The question is which of 8 crystals that contain sodium has a maximum zone-centre phonon frequency without LO shift of 232.9 cm⁻¹, within 30.0 cm⁻¹. The maximum zone-centre phonon frequency without LO shift is calculated for one candidate at a time with PBE in VASP 6.6.1.

Already known for all candidates is the mean atomic mass. It appears in the table.

\begin{tabular}{lrr}
\hline
candidate & structure & mean atomic mass (u) \\
\hline
Na2ZrAlBO6 & R3m & 24.6 \\
NaBiTeSe & R3m & 109.6 \\
NaSb & Fd-3m & 72.4 \\
NaBiS2 & P4/mmm & 74.0 \\
NaLiHg & P-6m2 & 76.8 \\
K3NaH4 & Pmmm & 18.0 \\
K2NaFeF6 & Fm-3m & 27.1 \\
NaLaTi2O6 & P4/mmm & 35.4 \\
\hline
\end{tabular}

For crystals that contain sodium, the mean atomic mass and the maximum zone-centre phonon frequency without LO shift tend to move in opposite directions. A higher mean atomic mass usually means a lower maximum zone-centre phonon frequency without LO shift. The search uses this pattern. The first candidate is Na2ZrAlBO6. Its maximum zone-centre phonon frequency without LO shift comes out as 1117.1 cm⁻¹. The value is too high. The search moves to a higher mean atomic mass. For NaBiTeSe, with 109.6 u, the result is 146.6 cm⁻¹. This is below the target. The next candidate should have a lower mean atomic mass. The choice is NaLiHg (76.8 u), which gives 248.5 cm⁻¹. This is the crystal sought. The search stops after three runs.